Search over biaxial strain in the (110) plane for a target minimum direct gap of NaLaSn2O6 (I-42m)

This section finds the biaxial strain in the (110) plane giving NaLaSn2O6 (I-42m) a minimum direct gap of 2.039 eV, within 0.020 eV, using PBEsol calculations in VASP. Runs exist for -2, -1, 0, +1 and +2 % only. Other settings are not covered.

A first calculation at 0 % gives 1.981 eV.

Since the result falls short of the target and one run cannot show the trend, -1 % is tried next. Result: 2.094 eV. Between -1 % and 0 %, which are neighbours in the set of settings, the result crosses 2.039 eV without coming within the tolerance. Closest: -1 %, 2.094 eV. Estimated position of 2.039 eV by linear interpolation: about -0.5 %.